The goal is a volume per atom of 14.14 Å³ for ScGaInN3 (Imm2), within 0.02 Å³. We look for the biaxial strain in the (001) plane that gives it. The runs use optB88-vdW in SIESTA. The catch is that runs exist for -2.4, -1.2, 0, +1.2 and +2.4 % and for nothing in between.

The first run is at 0 %. It gives 14.27 Å³. Right now we are too high. From physics, stretching a crystal usually gives it more volume. So the next run should use -2.4 %. That run gives 13.99 Å³. Use the last two points for a linear estimate. That gives about -1.1 %. The available setting nearest to it is -1.2 %, with 14.14 Å³. This is close enough to 14.14 Å³. We are done, after three runs.